Rigid-ion Morse calculations in LAMMPS, done one candidate at a time, are used to find which of 10 crystals that contain zirconium has a Young's modulus within 6 GPa of 160 GPa. Earlier calculations provide the volume per atom of all candidates, listed here.

```json
[
  {"candidate": "ZrO2", "structure": "C2/m", "volume per atom (Å³)": 15.1},
  {"candidate": "Mg4ZrGeO8", "structure": "I-4", "volume per atom (Å³)": 13.3},
  {"candidate": "Ba2ZrTiO6", "structure": "Fm-3m", "volume per atom (Å³)": 13.7},
  {"candidate": "Sr3ZrTiO7", "structure": "I4mm", "volume per atom (Å³)": 14.3},
  {"candidate": "Sr2ZrSnO6", "structure": "Fm-3m", "volume per atom (Å³)": 13.9},
  {"candidate": "Sr4ZrTi3O12", "structure": "Im-3m", "volume per atom (Å³)": 12.6},
  {"candidate": "ZrO2", "structure": "rutile", "volume per atom (Å³)": 12.8},
  {"candidate": "ZrSiGe2O8", "structure": "Pmmm", "volume per atom (Å³)": 10.1},
  {"candidate": "Sr2ZrSnO6", "structure": "P4mm", "volume per atom (Å³)": 14.0},
  {"candidate": "ZrZnO3", "structure": "R3c", "volume per atom (Å³)": 11.5}
]
```

The choice is guided by earlier results for crystals that contain zirconium, in which a larger volume per atom mostly goes with a lower Young's modulus.

Starting with Sr4ZrTi3O12, we obtain 243 GPa. Because the last result is too high, the next choice is Sr2ZrSnO6 (P4mm), a crystal with a larger volume per atom (14.0 Å³). It gives 245 GPa. The result for Sr2ZrSnO6 (P4mm) moved away from the target, against the rule of thumb, so the volume per atom is not the only factor. We continue the search. Since the result is above the target, the next candidate should have a larger volume per atom. We choose ZrO2 (C2/m) (15.1 Å³), which gives 160 GPa. That is within the tolerance, so the search ends with this crystal.